A minimum direct gap of 1.61 eV, within 0.10 eV, is sought among 13 crystals that contain germanium. For this purpose, the candidates are calculated individually with CP2K 2026.2 at the rev-vdW-DF2 level. The crystal structures were relaxed beforehand with PBE. The mean atomic mass of each candidate is already known and is listed in the following table.

| candidate | mean atomic mass (u) |
|---|---|
| Ge3N4 (I-43d) | 39 |
| Zr3GeO8 (I-42m) | 40 |
| Ge2SnN4 (Pm) | 46 |
| Si3Ge2 (R3m) | 46 |
| Si3Ge3N8 (Cc) | 30 |
| Ge2SiN4 (Pm) | 33 |
| SiGe (Pm) | 50 |
| SiGe3O8 (C2/m) | 31 |
| Ge3Sn3N8 (R3) | 49 |
| HfGe3O8 (C2/m) | 44 |
| TiGe3O8 (C2/m) | 33 |
| Ge3SnO8 (C2/m) | 39 |
| SiGe (Pnma) | 50 |

In earlier results for crystals that contain germanium, the mean atomic mass and the minimum direct gap mostly change in opposite directions. This relation, limited to crystals that contain germanium, served as a guide in the search.

Starting with Ge2SnN4, a value of 0.93 eV is obtained. This result is too low, so a crystal with a lower mean atomic mass is taken next: Zr3GeO8, with a mean atomic mass of 40 u. It gives 4.16 eV. This result is too high, so a crystal with a higher mean atomic mass is taken next: HfGe3O8, with a mean atomic mass of 44 u. It gives 1.64 eV. This is within the tolerance of the target, 1.61 eV, and this crystal is therefore identified as the one sought. The search ended after three runs.